At which pressure does Rb2SrSnIBr5 (Pmmm) attain a lattice parameter b of 5.9448 Å, to within 0.0090 Å? This was determined from PET-MAD-S 1.6+D3(BJ) calculations performed with UPET. Calculations are available only at the following settings: 0, 0.5, 1 and 2 GPa.

The first run, at 0 GPa, gives 6.1207 Å. It is known that pressure usually shortens the lattice parameters. As the value so far was too high, the search moved to 1 GPa, where the result was 6.0190 Å.

From a linear estimate based on the last two runs, the target should be reached near 1.73 GPa. The run at 2 GPa, the nearest available setting, gives 5.9388 Å. This lies within the tolerance of the target value, and the search therefore stops here.

The complete set of runs is given in the following table, ordered as they were performed.

| pressure (GPa) | b (Å) |
|---|---|
| 0 | 6.1207 |
| 1 | 6.0190 |
| 2 | 5.9388 |